Setting the mean nearest-neighbour distance of MgZn2CdO4 (R3m) by means of strain along [0001] under uniaxial stress

This section looks for the strain along [0001] under uniaxial stress that gives MgZn2CdO4 (R3m) a mean nearest-neighbour distance of 1.9832 Å, within 0.0009 Å. All runs use PBEsol in VASP 6.6.1. Calculations are available only at -2, -1, 0, +1 and +2 %.

A first calculation at 0 % yields 1.9875 Å.

A result that is too high calls for a change of setting. The change is chosen because stretching a crystal usually moves its atoms apart. -1 % is taken next. It yields 1.9834 Å. The target of 1.9832 Å is reached within the tolerance. The search ends after two runs.